Density of Na4SnO3 (Cc) as a function of biaxial strain in the (100) plane

The aim is to find the biaxial strain in the (100) plane at which Na4SnO3 (Cc) has a density of 3.286 g/cm³ within 0.007 g/cm³, using MACE-MPA-0+D3(BJ) calculations in MACE 0.3.16. Runs are available only at -2.4, -1.6, -0.8 and 0 %.

A first calculation at -0.8 % yields 3.309 g/cm³.

The result so far is too high. Since stretching a crystal usually lowers its density, the next run uses 0 %, which gives 3.273 g/cm³. No setting meets the target. The neighbours -0.8 % and 0 % bracket 3.286 g/cm³ without either falling within the tolerance. 0 % comes closest, at 3.273 g/cm³, and linear interpolation places the target near -0.29 %.